I search 10 crystals that contain bismuth for a formation energy of -0.45 eV/atom, within 0.02 eV/atom. Each candidate gets its own PBE+D3(BJ) calculation in VASP. The mean atomic mass is known for all candidates, as listed below.

\begin{tabular}{lrr}
\hline
candidate & structure & mean atomic mass (u) \\
\hline
BiSbTeSe2 & R-3m & 123 \\
NaBiS2 & Fdd2 & 74 \\
BiSb5Te6Se3 & Cm & 121 \\
Bi2Sb2TeSe2S3 & Cm & 104 \\
CuBiI2Br2 & P2/m & 114 \\
In2NiBi2 & I4mm & 141 \\
Bi3Te2Se & P3m1 & 160 \\
Bi7AsTe4 & P3m1 & 171 \\
In2BiSbTe6 & Cm & 133 \\
Bi4Sb2Te9 & C2/m & 149 \\
\hline
\end{tabular}

Earlier results for crystals that contain bismuth show that those with a higher mean atomic mass mostly have a higher formation energy, and I use that to guide the choice. In2BiSbTe6 goes first, at -0.20 eV/atom. Too high, so I move to a lower mean atomic mass. Bi2Sb2TeSe2S3 has 104 u and comes out at -0.30 eV/atom. Since the result lies above the target, I pick NaBiS2, whose mean atomic mass is lower at 74 u. It gives -0.87 eV/atom. I have no untried candidate left in the range that matters. The data and the search rule put the mean atomic mass of the wanted crystal between 74 u and 104 u, yet every remaining crystal lies outside that window. Bi2Sb2TeSe2S3 comes closest with -0.30 eV/atom.